Question: which of the 12 crystals of four elements reaches a Young's modulus of 81.83 GPa, within 3.00 GPa? It is answered by calculating one candidate at a time with LDA in CP2K.

Earlier calculations give the following values of mean nearest-neighbour distance for the candidates.

| candidate | structure | mean nearest-neighbour distance (Å) |
|---|---|---|
| ScInGeTe4 | R3m | 2.8334 |
| HgGeTeSe | P4/mmm | 2.8716 |
| Al2GaInSb4 | Cm | 2.6478 |
| GaInAsP | Pmm2 | 2.4338 |
| Sn2NClF4 | Pmmm | 2.0899 |
| Zn4TeSe2S | I-42m | 2.3761 |
| Al2Ga2SbAs3 | Cmm2 | 2.4713 |
| RbKIBr | R3m | 3.3154 |
| AlGa2InS6 | R3 | 2.3849 |
| ZnSnAsP | P3m1 | 2.4253 |
| GeSnTeSe | R3m | 2.8233 |
| GaInGe2Te6 | P312 | 2.5976 |

Since earlier results for crystals of four elements mostly pair a larger mean nearest-neighbour distance with a lower Young's modulus, this trend directs the search.

Candidate one, ScInGeTe4, has a Young's modulus of 27.74 GPa. The result lies below the target, so Sn2NClF4, whose mean nearest-neighbour distance is smaller at 2.0899 Å, is tried. It gives 80.50 GPa. This is the crystal that was looked for, so the search ends here.